The search covers 12 crystals of two elements. The target is a Young's modulus of 510 GPa with a tolerance of 5 GPa, and each candidate is calculated singly with PET-OMat-S in UPET. For each candidate, earlier calculations provide the mean nearest-neighbour distance. They are summarised below.

```json
[
  {"candidate": "Fe7Co", "structure": "Cmmm", "mean nearest-neighbour distance (Å)": 2.453},
  {"candidate": "HfAu3", "structure": "R-3m", "mean nearest-neighbour distance (Å)": 2.862},
  {"candidate": "SiC3", "structure": "Imm2", "mean nearest-neighbour distance (Å)": 1.632},
  {"candidate": "NiSi2", "structure": "fluorite", "mean nearest-neighbour distance (Å)": 2.351},
  {"candidate": "Ta2Mo", "structure": "P-3m1", "mean nearest-neighbour distance (Å)": 2.777},
  {"candidate": "Al2Re", "structure": "P6_3/mmc", "mean nearest-neighbour distance (Å)": 2.548},
  {"candidate": "Ta2In3", "structure": "P4/m", "mean nearest-neighbour distance (Å)": 2.914},
  {"candidate": "LaP", "structure": "rock salt", "mean nearest-neighbour distance (Å)": 3.026},
  {"candidate": "SiGe", "structure": "P2_1", "mean nearest-neighbour distance (Å)": 2.432},
  {"candidate": "ScCo2", "structure": "cubic Laves", "mean nearest-neighbour distance (Å)": 2.575},
  {"candidate": "Gd2O3", "structure": "P-4m2", "mean nearest-neighbour distance (Å)": 2.315},
  {"candidate": "Zr8N5", "structure": "P-4m2", "mean nearest-neighbour distance (Å)": 2.238}
]
```

Among crystals of two elements, a larger mean nearest-neighbour distance mostly goes with a smaller value of the Young's modulus, according to earlier results. The search uses this relation.

For the first candidate, LaP, the Young's modulus is 101 GPa. This result is too low. A crystal with a smaller mean nearest-neighbour distance is taken next. This is SiC3, with a mean nearest-neighbour distance of 1.632 Å, and it gives 508 GPa. It meets the target of 510 GPa within the tolerance. The search ends after two runs.